This search concerns Be (hcp) and its heat capacity at 300 K. The target is 24.62 J/(K·mol of atoms), with a tolerance of 0.40 J/(K·mol of atoms). The setting to vary is the share of Be replaced by Hf, and the runs use PET-OMAD-S in UPET. Calculations are available only at 0, 50, 75 and 100 %.

The search starts at 75 %. The result is 23.51 J/(K·mol of atoms). The result is below the target. A single run gives no direction. So a second run follows at 0 %, and it gives 15.92 J/(K·mol of atoms).

The change moved away from the target. So the search turns to 100 %, on the other side. The result is 24.70 J/(K·mol of atoms). This is within the tolerance of the target. The search stops here.

The table below lists all runs described above, in the order in which they were made.

```
share replaced (%)  isobaric heat capacity at 300 K (J/(K·mol of atoms))
75                                                                 23.51
0                                                                  15.92
100                                                                24.70
```